This section looks for the pressure that gives NbN (rock salt) a mean nearest-neighbour distance of 2.213 Å, within 0.001 Å. All runs use optB88-vdW in SIESTA. Calculations are available only at 0, 2.5, 5, 7.5 and 10 GPa.

The search starts at 0 GPa. The result is 2.218 Å. A result that is too high calls for a change of setting. The change is chosen because pressure usually brings the atoms closer together. 5 GPa is taken next. It yields 2.206 Å.

A straight line through the last two runs reaches the target at about 2.1 GPa. The nearest available setting is 2.5 GPa. It gives 2.213 Å. The tolerance is met. The search took three runs in total.